Which strain along [1-100] under uniaxial stress gives SnS2 (CdI2 type) the volume per atom we want?

I want the volume per atom of SnS2 (CdI2 type) to come to 22.610 Å³, within 0.010 Å³, and I search for the strain along [1-100] under uniaxial stress that achieves this with PBE+D3(BJ) calculations in VASP. Keep in mind that the calculations cover just -1, -0.5, 0, +0.5 and +1 %. Values in between were not computed.

At −1 %, the first result is 22.418 Å³. The value so far is too low. Since stretching a crystal usually gives it more volume, I know which side to search on, and I try −0.5 % next. It gives 22.468 Å³.

By a straight line through the two most recent points, the target lies at about +0.92 %. At +1 %, the closest setting I can use, I get 22.612 Å³. This is within the tolerance of the target, so I stop here after three runs.